Using LAMMPS with EAM, we search for the biaxial strain in the (110) plane at which AgPt3 (Cu3Au type) has a minimum optical phonon frequency of 96 cm⁻¹, to within 1 cm⁻¹. Runs can be done at 0, +0.5, +1 and +1.5 %, but not at any setting in between or beyond.

At 0 %, the first result is 104 cm⁻¹.

The first run used the setting at one end of the range, and its value came out too high. That leaves only settings on one side, so the next run uses +0.5 %. It gives 100 cm⁻¹.

Drawing a straight line through the last two points puts the target near +1.00 %, so we run at +1 %, the closest setting available, and get 96 cm⁻¹.

This result is close enough, so no further runs are needed.

For reference, here are all the runs in the order they were carried out.

| strain (%) | min. optical phonon at Γ (cm⁻¹) |
|---|---|
| 0 | 104 |
| 0.5 | 100 |
| 1 | 96 |